At which biaxial strain in the (100) plane does the volume per atom of NaLaTi2O6 (P4/mmm) reach 11.61 Å³, within 0.03 Å³? Calculations with PBEsol in VASP 6.6.1 answer this. Each candidate setting must come from this list: -2, -1, 0, +1 and +2 %.

Starting at 0 %, we get 11.56 Å³. The value so far is too low. Since stretching a crystal usually gives it more volume, the next run moves to +2 %, which gives 11.88 Å³. The target sits somewhere between 0 % and +2 %. A run at +1 % returns 11.71 Å³. No setting meets the target. The neighbours 0 % and +1 % bracket 11.61 Å³, but both miss it by more than the tolerance allows. Of the two, 0 % comes closest with 11.56 Å³, and a straight line between them crosses the target near +0.3 %.